# Determination of the biaxial strain in the (010) plane that gives Zr2HfTiO8 (Pm) a prescribed mean nearest-neighbour distance

Calculations with PBE in VASP 6.6.1 are used to find the biaxial strain in the (010) plane at which the mean nearest-neighbour distance of Zr2HfTiO8 (Pm) comes to 2.031 Å, allowing a deviation of 0.001 Å. Only the settings -1.5, -1, -0.5 and 0 % are accessible to calculation.

A first calculation at -1 % yields 2.025 Å.

The next run uses 0 % and gives 2.031 Å. This setting was chosen because the value so far was too low, and stretching a crystal usually moves its atoms apart. This result agrees with the target of 2.031 Å within the tolerance, and the search ends after two runs.